### Searching crystals that contain germanium for a wanted density

Using SevenNet 0.13.0 with SevenNet-l3i5, I went through 8 crystals that contain germanium one at a time to find one with a density of 8.5 g/cm³, within 0.2 g/cm³. Each candidate's mean atomic mass is already available. The list:

```
candidate	structure	mean atomic mass (u)
ZnGeSeC	I2_12_12_1	57.2
NbSi4Ge6Sn	C222	63.3
NiGe	Pnma	65.7
GeSn	wurtzite	95.7
GeSn2N4	I-42d	52.3
W3Si5Ge	Fmm2	85.0
BaSr2MgGe2O8	P-3m1	43.6
Ru5Si4Ge	R-3m	69.0
```

Among crystals that contain germanium, a higher mean atomic mass has mostly gone with a higher density in earlier results, so the search uses that as a guide.

Starting with BaSr2MgGe2O8, the calculated density is 5.0 g/cm³.

Too low. Going to a higher mean atomic mass, I picked Ru5Si4Ge (69.0 u), which gives 8.8 g/cm³.

A linear estimate from the two most recent results suggests a mean atomic mass of approximately 67.0 u. The nearest remaining candidate is NiGe (Pnma), with 65.7 u, which yields 8.0 g/cm³.

Nothing found after three runs. The goal was 8.5 g/cm³, and the results point to a mean atomic mass somewhere between 65.7 u and 69.0 u. No candidate left to try sits in that range. The nearest value came from Ru5Si4Ge, with 8.8 g/cm³.